# Search among crystals that contain aluminium for a given minimum direct gap

Among 12 crystals that contain aluminium, one with a minimum direct gap of 3.8 eV, within 0.1 eV, is sought. The minimum direct gap is obtained with WC in SIESTA, one candidate per run. Geometries come from a prior relaxation with PBEsol. For each candidate, the mean atomic mass is available in advance:

| candidate | structure | mean atomic mass (u) |
|---|---|---|
| AlIn5P6 | P-4m2 | 65.58 |
| SrTiAl2O6 | I-42m | 28.54 |
| ScAlN2 | P3m1 | 24.99 |
| AlB2N3 | I-4m2 | 15.10 |
| NbAlO4 | P-4m2 | 30.65 |
| LaScAl2O6 | P-3m1 | 33.38 |
| AlGa2Sb2As | P3m1 | 80.81 |
| LaAl2BiO6 | P-3m1 | 49.78 |
| MgAlGaO4 | R3m | 26.43 |
| AlHO2 | Pnma | 15.00 |
| LiAlCo4Se8 | F-43m | 64.39 |
| HfAl2PbO6 | I-42m | 53.56 |

The candidates are crystals that contain aluminium. For such crystals that contain aluminium, earlier results link a higher mean atomic mass with a smaller minimum direct gap in most cases. The choice relies on this link.

1. The search starts with AlGa2Sb2As, which gives 0.2 eV.
2. The value falls short of the target, so the search moves to a lower mean atomic mass. LaScAl2O6, at 33.38 u, gives 3.8 eV.

This crystal is the one that was looked for, and the search ends here.